Which of the films with (001) faces has the ionisation energy we are after?

The search is for one of 11 films with (001) faces with an ionisation energy of 6.27 eV, give or take 0.10 eV. Each candidate is calculated in turn with HSEsol in the unnamed plane-wave code. The atomic positions and cell shapes come from an earlier relaxation with PBEsol. The band gap of every candidate is known from previous calculations. Here they are:

| candidate | crystal structure | film | band gap (eV) |
|---|---|---|---|
| YbTe(001) | – | 12 Å, Yb at the surface | 1.0 |
| GdNbO4(001) | I4_1/a | 11.0 Å | 5.2 |
| MgO(001) | rock salt | 12.6 Å | 5.1 |
| Cs2O(001) | Pnnm | 10.5 Å | 1.2 |
| YSc2N3(001) | Immm | 9.8 Å | 1.0 |
| ZrO2(001) | Pnma | 19.4 Å | 5.4 |
| Ti3S2O4(001) | – | 7 Å, S at the surface | 2.0 |
| Ti3Se2O4(001) | – | 7 Å, Se at the surface | 1.4 |
| TiO2(001) | – | 7 Å, O at the surface | 2.9 |
| HfTiO4(001) | P-42_1m | 18.5 Å | 4.0 |
| NiWO4(001) | P2/c | 7.3 Å | 3.1 |

Past results for films with (001) faces point the way, since a larger band gap in these crystals has mostly come with a higher ionisation energy.

The first candidate is ZrO2(001), with an ionisation energy of 7.16 eV. The result is above the target, so we turn to a crystal with a smaller band gap, namely MgO(001) (5.1 eV), which gives 6.21 eV. That settles it: this crystal is the one we were after.